### LaP (rock salt): finding the pressure that gives a wanted Young's modulus

At what pressure does the Young's modulus of LaP (rock salt) reach 132 GPa, within 1 GPa? Calculations with PBEsol in Quantum ESPRESSO were used to find out. Calculations are available only at the following settings: 0, 2, 4, 6 and 8 GPa.

The first run, at 0 GPa, gives 117 GPa. The first run sat at one end of the available settings and its value came out too low. That leaves only the settings on one side, so the next run uses 4 GPa, which gives 126 GPa. A straight line through the last two runs reaches the target at about 6.7 GPa. The nearest available setting is 6 GPa, which gives 129 GPa. From the last two runs, a linear estimate places the target at about 8.0 GPa. At 8 GPa, the closest available setting, the result is 132 GPa. The search is finished: the result lies within the tolerance, reached in four runs.